This section finds the strain along [100] under uniaxial stress that gives Fe2CoPd (P4/mmm) a volume per atom of 13.13 Å³. The tolerance is 0.01 Å³. RPBE calculations in SIESTA are used. The choice of setting is limited to -0.8, 0, +0.8 and +1.6 %.

First run: +0.8 %, giving 13.18 Å³. The current result is too high. It is known that stretching a crystal usually gives it more volume. This points to 0 %, which gives 13.13 Å³. This lies within the tolerance. The search stops here, after two runs.